Screening crystals that contain arsenic by effective electron mass

The task is to identify which of 15 crystals that contain arsenic has an effective electron mass within 0.030 mₑ of 1.253 mₑ, calculating the effective electron mass with GLLB-SC in GPAW for one candidate at a time. The geometries come from a prior relaxation with r2SCAN. Earlier calculations already provide the band gap for each candidate. These values are:

| candidate | structure | band gap (eV) |
|---|---|---|
| B2SbAs | R3m | 1.05 |
| NaAsF6 | R-3 | 9.63 |
| Ba3AsPO8 | R3m | 7.67 |
| SrCa2As2 | P-3m1 | 3.19 |
| MgGeAs2 | I-42d | 1.61 |
| B4SbAsP2 | Pmm2 | 1.03 |
| Ca2AsF | P-3m1 | 1.66 |
| Al3InAs2P2 | Pmm2 | 2.11 |
| SrMg2AsP | P3m1 | 2.77 |
| MgGeAsP | I2_12_12_1 | 2.25 |
| Ga2AsP | R3m | 1.78 |
| Ga2AsP | Cm | 1.87 |
| SiSnPb2As4 | I-4 | 0.54 |
| K3Cu3As2 | R-3m | 2.93 |
| GaAs | wurtzite | 0.96 |

The search draws on a trend seen earlier for crystals that contain arsenic: a larger band gap mostly comes with a larger effective electron mass.

The search begins with SiSnPb2As4, which gives 0.471 mₑ. That is too low, so a crystal with a larger band gap comes next: NaAsF6, with a band gap of 9.63 eV. It gives 1.248 mₑ. The search therefore ends: this is the crystal sought.